Finding the biaxial strain in the (001) plane that gives BaO2 (I4/mmm) a target maximum zone-centre phonon frequency without LO shift

The aim is to find the biaxial strain in the (001) plane at which BaO2 (I4/mmm) has a maximum zone-centre phonon frequency without LO shift of 907.03 cm⁻¹ (tolerance 0.70 cm⁻¹). Calculations were run with r2SCAN in VASP. The available settings are limited to -2.4, -1.2, 0, +1.2 and +2.4 %.

The search begins at -2.4 %, which yields 903.22 cm⁻¹. An undershoot at the very first run, which used the outermost setting, leaves a single direction open. Moving one step in that direction, to 0 %, gives 910.87 cm⁻¹. A straight line through the last two runs reaches the target at about -1.2 %. The nearest available setting is -1.2 %, which gives 907.45 cm⁻¹. This is within the tolerance of the target, so the search ends here.